Search for a target band gap among crystals of space group Imm2

Which of 11 crystals of space group Imm2 has a band gap of 0.7 eV, within 0.1 eV? The band gap is calculated for one candidate at a time with r2SCAN+D3(BJ) in VASP. The calculations use structures relaxed earlier with PBE+D3(BJ). For each candidate the mean atomic mass is known beforehand:

\begin{tabular}{lr}
\hline
candidate & mean atomic mass (u) \\
\hline
B3SbN4 & 26.3 \\
Sb2CO5 & 41.9 \\
AlB3N4 & 14.4 \\
In3B5N8 & 31.9 \\
Al3B5N8 & 15.4 \\
GeSb2O5 & 49.5 \\
Ga4AsPN2 & 51.6 \\
GaB3P2N2 & 24.0 \\
AlB3As4 & 44.9 \\
SiSb2O5 & 44.0 \\
B4AsPN2 & 22.1 \\
\hline
\end{tabular}

In earlier results for crystals of space group Imm2, those with a higher mean atomic mass mostly showed a smaller band gap. Candidates are chosen with this in mind. Starting with Ga4AsPN2, the result is 0.0 eV. Too low, so the search turns to a lower mean atomic mass, choosing Sb2CO5 (41.9 u), which gives 1.3 eV. The last two results, joined by a straight line, point to a mean atomic mass near 46.4 u. Among those left, AlB3As4 at 44.9 u is closest, and it gives 0.0 eV. A straight line through the last two results puts the target at a mean atomic mass of about 43.3 u. Of those left, SiSb2O5 comes nearest (44.0 u) and gives 0.8 eV. This meets the target of 0.7 eV within the tolerance, so the crystal is the one looked for.